This record addresses the following question: at which biaxial strain in the (001) plane does the density of MgZnO2 (Cm) reach 4.10 g/cm³, within 0.01 g/cm³? The answer is determined by calculations with PET-OMat-S+D3(BJ) in UPET. Calculations are available only at the following settings: -3, -1.5, 0, +1.5 and +3 %.

The run at 0 %, the first of the series, gives 4.21 g/cm³.
As stretching a crystal usually lowers its density, and the value obtained so far was too high, the search continued with +3 %. The result was 4.10 g/cm³.
This is within the tolerance, and the search ends here.